## The biaxial strain in the (010) plane that gives Sb2Se3 (Pnma) a chosen minimum direct gap

The aim is to find the biaxial strain in the (010) plane at which the minimum direct gap of Sb2Se3 (Pnma) reaches 0.756 eV, within 0.004 eV. Calculations with rVV10 in the unnamed plane-wave code answer this. Runs were possible only at the settings -3, -2, -1 and 0 %.

The first run, at −2 %, gives 0.706 eV. The result is below the target. With only one point, the direction is unknown. A run at −3 % gives 0.649 eV. A straight line through the last two runs reaches the target at about −1.1 %. The nearest available setting is −1 %. It gives 0.747 eV. Moving further in the same direction, we run at 0 %. It returns 0.757 eV. This is close enough to the target value of 0.756 eV. The search therefore ends.